### The minimum direct gap across crystals that contain nitrogen and the choice of a candidate

The task is to identify, among 8 crystals that contain nitrogen, a crystal whose minimum direct gap equals 3.01 eV within 0.20 eV. Calculations are performed with G0W0@PBE in ABINIT 10.8.3 for one candidate at a time. The structures used here were not relaxed in the present calculations but had previously been relaxed with LDA.

The following table lists the mean atomic mass of each candidate, which is already known.

| candidate | structure | mean atomic mass (u) |
|---|---|---|
| GaInN2 | P3m1 | 53 |
| MgBe2N2 | P-3m1 | 14 |
| ScGa2N3 | P3m1 | 38 |
| Sc2InN3 | P-3m1 | 41 |
| ScAlN2 | P4/mmm | 25 |
| ScAlN2 | P-6m2 | 25 |
| InAlN2 | P3m1 | 42 |
| KLi2BN2 | I4/mmm | 15 |

The choice of candidate follows a trend seen in earlier results for crystals that contain nitrogen: where the mean atomic mass is higher, the minimum direct gap is mostly smaller.

1. We begin with GaInN2, and the calculation gives 0.90 eV.
2. This is too low, so the next candidate should have a lower mean atomic mass. We choose ScGa2N3, whose mean atomic mass is 38 u, and obtain 3.10 eV.

This crystal thus meets the target within the tolerance, which concludes the search after two runs.